Target: volume per atom of La2SnPbO6 (R-3) equal to 16.64 Å³ ± 0.01 Å³, varying the strain along [11-20] under uniaxial stress. Method: PBE, run in VASP. Calculations are available only at the following settings: -1.2, 0, +1.2 and +2.4 %.

Starting at 0 %, the result is 16.57 Å³. The current result is too low, and stretching a crystal usually gives it more volume. The search therefore moves to +1.2 %. Result: 16.64 Å³. The result lies within the tolerance, so the search ends here.